There are 14 crystals of space group Pm that contain tellurium to choose from. The aim is a volume per atom of 29.02 Å³, within 0.30 Å³. Candidates are calculated one after the other with Stillinger-Weber in LAMMPS 22 Jul 2025. The mean atomic mass requires no new calculation. The table shows it for every candidate.

| candidate | mean atomic mass (u) |
|---|---|
| ZnCd3TeSeS2 | 84.2 |
| Zn2Cd2Te3S | 96.3 |
| Cd5Te3SeS | 105.6 |
| Zn7HgTe8 | 104.9 |
| Zn2CdHgTe2Se2 | 107.1 |
| Cd4TeSeS2 | 90.0 |
| Zn7CdTeSe3S4 | 66.4 |
| Zn8Cd2Te5Se4S | 86.7 |
| Hg4TeSeS2 | 134.1 |
| Cd3HgTe2Se2 | 118.9 |
| Zn2Cd2Te2SeS | 90.2 |
| Zn4TeSeS2 | 66.5 |
| Zn2Hg2TeSe3 | 112.1 |
| ZnCd7Te4Se2S2 | 99.0 |

The choice is guided by a trend. For crystals of space group Pm that contain tellurium, those with a higher mean atomic mass mostly show a larger volume per atom.

The search starts with Zn2Cd2Te2SeS, which gives 27.24 Å³. Too low. We move to a higher mean atomic mass and select Zn7HgTe8, with 104.9 u. There the value is 29.00 Å³. The search is complete after two runs. This is the crystal sought.